Target for ZrSi4GeN8 (I-4): a minimum direct gap of 3.07 eV, within 0.02 eV. I vary the biaxial strain in the (001) plane and calculate each setting with r2SCAN in VASP. I can only run the calculations at -1.6, -0.8, 0, +0.8 and +1.6 %.

First run at 0 %: 2.95 eV. The value is below the target, but one point is not enough to know which way to go. At +0.8 % I get 2.84 eV.

Drawing a straight line through the last two results, I expect the target near −0.87 %. I run the closest setting, −0.8 %, and get 3.02 eV. From a straight line through the last two runs the target should lie at about −1.24 %. At −1.6 %, the closest I can use, I get 3.06 eV. This is close enough to 3.07 eV, and the search ends.

Table of all runs so far, in the order made:

```
strain (%)  minimum direct gap (eV)
0                              2.95
0.8                            2.84
−0.8                           3.02
−1.6                           3.06
```